The task is to find, among 11 crystals of two elements, a crystal whose elastic constant C33 is 129 GPa to within 10 GPa. The elastic constant C33 is computed with PET-OMat-S in UPET, one crystal after another. The volume per atom of every candidate is already known from previous calculations. The values are collected here:

```
candidate  structure  volume per atom (Å³)
W3Mo4            R3m                  16.4
TiAs       NiAs type                  17.8
CoRu          P4/mmm                  12.2
Li2Pt       P6_3/mmc                  13.7
LaY2           P-6m2                  34.4
FePd            R-3m                  13.9
Al2Se3          R-3c                  21.1
Co3Ge2         P-6m2                  13.0
SiGe           P-6m2                  22.0
CuRu3          P-6m2                  13.5
Ni2Mo         I4/mmm                  12.4
```

Among crystals of two elements, a larger volume per atom has so far mostly gone with a lower elastic constant C33. This guides the choice of the next candidate.

1. Our first candidate, FePd, gives 311 GPa.
2. The value exceeds the target, so Al2Se3, with a larger volume per atom of 21.1 Å³, comes next and gives 132 GPa.

We have found the crystal we were looking for, after two runs.